For Zr2SN2 (P-3m1), we want the biaxial strain in the (0001) plane at which its Poisson's ratio equals 0.2728 within 0.0010. Runs with PBEsol in Quantum ESPRESSO settle this. Calculations were possible only at -1, 0, +1 and +2 %.

Our first run is at 0 %, and it comes out at 0.2871.

The value is above the target. With only one run we cannot tell which direction helps, so we try +2 % as well, which gives 0.2729. This run, at +2 %, gives 0.2729 and meets the target, so we stop after two runs.